**The biaxial strain in the (11-20) plane at which InBSbN (P3m1) reaches a desired volume per atom**

To find where the volume per atom of InBSbN (P3m1) comes to 18.15 Å³, within 0.03 Å³, we vary the biaxial strain in the (11-20) plane and calculate each setting with PBE in the unnamed code. Only the settings -0.75, 0, +0.75 and +1.5 % are available for calculation.

At 0 %, the calculation returns 17.75 Å³. So far the result is too low, and physics points the way: stretching a crystal usually gives it more volume. The search therefore tries +1.5 % and obtains 18.14 Å³. The value falls inside the tolerance around the target, which ends the search after two runs.